## A survey of crystals that contain oxygen for a chosen elastic constant C11

We search among 13 crystals that contain oxygen for one whose elastic constant C11 equals 78.5 GPa to within 10.0 GPa. Each candidate is calculated in turn, using MACE-MPA-0+D3(BJ) in MACE 0.3.16.

The table below lists, for each candidate, the formation energy obtained in earlier calculations.

| candidate | structure | formation energy (eV/atom) |
|---|---|---|
| CaZn3O4 | R-3m | -1.872 |
| CaHfAl2O6 | P4/mmm | -3.153 |
| Na2GaH4ClO4 | P4/nmm | -1.646 |
| LuGaO3 | R32 | -2.922 |
| Hf2SiSnO8 | I-4m2 | -2.981 |
| Sc2GaInO6 | R3 | -2.821 |
| BaCaSn2O6 | P4/mmm | -2.408 |
| ScAlO3 | R-3 | -3.461 |
| HfO2 | P4_2/nmc | -3.766 |
| La2Ag2Ge3O10 | I4/mmm | -2.098 |
| MgTiCdSnO6 | R3 | -2.385 |
| Mg2SiSnO6 | R3 | -2.620 |
| Ba2YbSbO6 | Fm-3m | -2.659 |

For crystals that contain oxygen, earlier results suggest that the formation energy and the elastic constant C11 tend to move in opposite directions: a higher formation energy mostly comes with a lower elastic constant C11. This guides the choice of candidates. Taking La2Ag2Ge3O10 first, we obtain 252.5 GPa. Since the value lies above the target, we turn to a crystal with a higher formation energy, namely Na2GaH4ClO4 with -1.646 eV/atom, and obtain 40.2 GPa. Drawing a straight line through the two latest results, we expect the target near a formation energy of -1.728 eV/atom. The closest remaining candidate is CaZn3O4 (-1.872 eV/atom), which yields 242.7 GPa. At this point the search comes to an end without finding the crystal it was after. Both the guiding rule and the earlier results indicate a formation energy between -1.872 eV/atom and -1.646 eV/atom, but among the candidates not yet tried there is none whose formation energy lies between these bounds. The closest of the computed values was that of Na2GaH4ClO4, namely 40.2 GPa.